Which of 15 crystals that contain scandium has a band gap of 1.0 eV, within 0.1 eV? We calculate the band gap for one candidate at a time, with PBEsol in Quantum ESPRESSO 7.5.

We already know the mean nearest-neighbour distance of every candidate from earlier calculations. Here they are.

| candidate | structure | mean nearest-neighbour distance (Å) |
|---|---|---|
| KScI2N2 | P4/mbm | 2.31 |
| BaSrScSbO6 | R3 | 2.14 |
| Sc2C | I4_1/amd | 2.25 |
| ScHfV2Al4Sb4 | C222 | 2.76 |
| LaScO3 | I4/mcm | 2.14 |
| ScHF2 | P4/mmm | 1.97 |
| Sc3InN4 | C2/m | 2.22 |
| ScAl2InSe6 | Cm | 2.50 |
| ScNbPb2O6 | Pmm2 | 2.04 |
| ScAl2CNO | R-3m | 1.97 |
| ScIn3N4 | Pm-3m | 2.30 |
| MgSc | CsCl type | 3.09 |
| ScAsO4 | Cmmm | 1.89 |
| Sc2AlInN4 | I4/mmm | 2.14 |
| Sc4SN3 | Pm-3m | 2.33 |

Among crystals that contain scandium, a larger mean nearest-neighbour distance mostly goes with a smaller band gap, as earlier results show. This guides our next pick.

We start with ScHfV2Al4Sb4. The result is 0.0 eV. The result lies below the target. The next candidate needs a smaller mean nearest-neighbour distance. We take Sc4SN3 (2.33 Å) and get 0.0 eV. Below the target. Next comes ScNbPb2O6, with a smaller mean nearest-neighbour distance of 2.04 Å. It gives 2.3 eV. A straight line through the two latest results points to a mean nearest-neighbour distance near 2.20 Å. The remaining candidate closest to this is Sc3InN4 (2.22 Å). The calculation yields 0.9 eV. This is the crystal we are looking for, so the search ends.